### Matching a target band gap within a set of crystals that contain aluminium

Suppose we need a crystal with a band gap of 2.03 eV, within 0.10 eV, and we have 10 crystals that contain aluminium to choose from. The band gap is calculated with G0W0@PBE in VASP 6.6.1, one candidate at a time. Before these calculations, the crystal structures had already been relaxed with a different method, PBE.

We already know the mean atomic mass for all candidates, and it is listed below.

```
candidate          mean atomic mass (u)
AlBN2 (R3m)                        16.5
AlN (NiAs type)                    20.5
Al3As2P (Cmc2_1)                   43.6
AlIn2BN4 (Cm)                      40.4
InAlN2 (Cm)                        42.5
Al3GaAs3P (Amm2)                   50.8
Al2Ga2AsP3 (Cm)                    45.2
ScAl2InN4 (P2/m)                   33.7
AlGaInAs3 (Imm2)                   72.7
AlInO3 (P6_3/mmc)                  38.0
```

Earlier work on crystals that contain aluminium shows a trend that helps here, since a higher mean atomic mass tends to come with a smaller band gap. Following this trend, we can pick the next candidate more sensibly.

We begin with Al3As2P, whose band gap comes out as 2.47 eV. This is too high, so we next try a crystal with a higher mean atomic mass: Al2Ga2AsP3, whose mean atomic mass is 45.2 u. It gives 2.06 eV. With this result we have found the crystal we were after, and no further calculations are needed. In total, the search for 2.03 eV took two runs.